The question here is at which strain along [0001] under uniaxial stress the uniaxial stress of LuAlGa2O6 (R3) comes to 2.48 GPa, to within 0.40 GPa. Calculations with SevenNet-l3i5 in SevenNet 0.13.0 are used to find it. We are restricted here to a fixed set of settings, namely -2, -1, +1 and +2 %.

We start with -2 % and obtain -4.43 GPa.

The result is too low. Physics helps with the next choice here: more stretching needs more tensile stress. Following this, we move to +1 %, which gives 2.21 GPa.

The result is within the tolerance of the target value, so no further runs are needed. In total the search took two runs.